Which pressure gives Ni3AgSn2Sb (Cm) the density we want?

For Ni3AgSn2Sb (Cm), which pressure gives a density of 9.690 g/cm³, within 0.050 g/cm³? I find out by running WC calculations in SIESTA 5.4.2. Keep in mind that the calculations cover just 0, 4, 8, 12 and 16 GPa. Values in between were not computed.

At 0 GPa, the first result is 8.905 g/cm³. The value so far is too low. Since pressure raises the density, I know which side to search on, and I try 4 GPa next. It gives 9.192 g/cm³.

By a straight line through the two most recent points, the target lies at about 10.9 GPa. At 12 GPa, the closest setting I can use, I get 9.675 g/cm³. The result lies within the tolerance, so I am done after three runs.